Which of 14 crystals that contain lead has a longitudinal speed of sound of 3.23 km/s, within 0.10 km/s? I calculate the longitudinal speed of sound with MACE-MPA-0 in MACE, one candidate at a time.

The following table lists the mean nearest-neighbour distance for every candidate, as known from earlier calculations.

```
candidate	structure	mean nearest-neighbour distance (Å)
ZnSn2PbO6	R3	2.1258
Si4Ge3Pb4C5	Pm	2.1122
Cs4GePb3Br12	Im-3m	3.1738
Mn2CdFe4Pb	R-3m	2.6530
SnPb2S3	P-3m1	2.9703
SrAl2PbO6	P4/mmm	2.0710
Pb4TeSe2S	I4/mmm	3.0651
SnPb5Te6	C2/m	3.2462
Ba3Nb2PbO9	P-3m1	2.2049
Hg2GePbO6	R-3	2.0383
Rh3Pb2Te2	R-3m	2.7301
SnPb2Se4	Ama2	2.7039
SrRu2PbO6	Amm2	2.1299
Ba4Zr2SnPbO12	I4/mmm	2.2895
```

Among crystals that contain lead, a larger mean nearest-neighbour distance mostly goes with a lower longitudinal speed of sound, as earlier results show. This tells me which candidate to try.

For Pb4TeSe2S, the first crystal I calculate, the result is 3.01 km/s.

Since the value is too low, I choose a crystal with a smaller mean nearest-neighbour distance, namely Rh3Pb2Te2 at 2.7301 Å. Its result is 3.19 km/s.

With this crystal I have found the one with 3.23 km/s, after two runs in all.